# Screening crystals of three elements by minimum direct gap

The task is to find which of 10 crystals of three elements has a minimum direct gap of 1.3 eV, to within 0.1 eV. We work through the candidates one by one. The calculations use r2SCAN+D3(BJ) in GPAW. The relaxation of the structures was done beforehand, with PBEsol. Below is the known mean atomic mass for each candidate.

```
candidate,structure,mean atomic mass (u)
ZnGeN2,I-42d,41.51
SiGeSn2,R3m,84.53
Mg2AsI,R3m,62.61
Al2BAs3,Imm2,48.26
Ga8AsP7,R3,53.10
Na6BiAs,P-6m2,52.73
Na6BiSb,P-6m2,58.59
Al3As2P,I-4m2,43.63
GaIn3N4,Pm,58.78
Ga3InO6,Cm,42.00
```

Earlier results for crystals of three elements show a trend. Those with a higher mean atomic mass mostly have a smaller minimum direct gap. I used this to choose the next candidate.

The search begins with SiGeSn2. Its minimum direct gap is 0.2 eV.

Since the result is too low, we look for a lower mean atomic mass. GaIn3N4 has 58.78 u. Its result is 0.4 eV.

That value is too low. We move to a lower mean atomic mass and take Al3As2P, whose mean atomic mass is 43.63 u. The result is 2.2 eV.

From the last two results, a straight line suggests a mean atomic mass near 51.21 u. We take Na6BiAs, whose mean atomic mass is 52.73 u. The result is 0.3 eV.

We draw a straight line through the last two results. It meets the target at a mean atomic mass of about 47.94 u. The nearest remaining crystal is Al2BAs3 (48.26 u). Its result is 1.3 eV.

That matches the target of 1.3 eV within the tolerance. The search ends with this crystal.